## Screening crystals that contain tellurium by their mean nearest-neighbour distance

Here we search 9 crystals that contain tellurium for one with a mean nearest-neighbour distance of 2.30 Å, accepting a deviation of 0.02 Å. The calculations, made one candidate at a time, use rev-vdW-DF2 in CP2K.

The table below gives the mean atomic mass of each candidate, which is known in advance.

| candidate | mean atomic mass (u) |
|---|---|
| Ge4TeSe2S (Pm) | 76.02 |
| TaWTeS3 (P3m1) | 98.09 |
| GaPbTe (R-3m) | 134.84 |
| Ge3SnTe2Se2 (Pm) | 93.72 |
| Pd2TeS3 (Pc) | 72.77 |
| GeBi2Te3Se (R3m) | 136.05 |
| TaWTe4 (P-6m2) | 145.86 |
| NbSnTe4 (C2/m) | 120.34 |
| InGe2SbTe5 (R3m) | 113.32 |

It helps to know a trend seen in earlier results for crystals that contain tellurium: a higher mean atomic mass usually comes with a larger mean nearest-neighbour distance. We rely on this trend when picking candidates. To begin with, we calculate InGe2SbTe5 and find a mean nearest-neighbour distance of 2.96 Å. The result lies above the target. We therefore turn to Pd2TeS3, which has a lower mean atomic mass of 72.77 u, and obtain 2.31 Å. With this result we have found the crystal we were looking for, and no further candidates need to be examined.